## Band gap among crystals with the zinc-blende structure

We calculate the band gap of 10 crystals with the zinc-blende structure one after the other with PBEsol+D3(BJ) in GPAW, until a value lies within 0.07 eV of 0.51 eV. The geometries come from a prior relaxation with r2SCAN.

The mean atomic mass of each candidate, known beforehand, is listed here.

| candidate | mean atomic mass (u) |
|---|---|
| GaAs | 72 |
| InP | 73 |
| GaN | 42 |
| BeSe | 44 |
| InAs | 95 |
| GaBi | 139 |
| HgS | 116 |
| HgTe | 164 |
| ZnSe | 72 |
| GaSb | 96 |

Earlier results show a trend for crystals with the zinc-blende structure. Those whose mean atomic mass is higher mostly have a smaller band gap, and this guides the selection. The first candidate is GaN, with a band gap of 1.80 eV. To bring the value down, InP is chosen for its higher mean atomic mass of 73 u. It yields 0.49 eV. This crystal meets the target of 0.51 eV, and the search stops here.